# Setting the pressure to reach a target Fermi velocity in NbMoN2 (P-3m1)

Using WC in SIESTA, we searched for the pressure at which NbMoN2 (P-3m1) has a Fermi velocity of 6.13 ×10⁵ m/s, within 0.01 ×10⁵ m/s. Only 0, 5, 10 and 15 GPa are available as settings for the runs.

The run at 15 GPa gives 6.38 ×10⁵ m/s.
Since the first run used an extreme setting and came out too high, the search could only continue in one direction. 5 GPa was next and gave 6.22 ×10⁵ m/s.
A straight line through the last two runs points to about −0.6 GPa. The run at 0 GPa, the nearest setting, gives 6.13 ×10⁵ m/s.
The target is reached at 0 GPa, with 6.13 ×10⁵ m/s. In total we made three runs.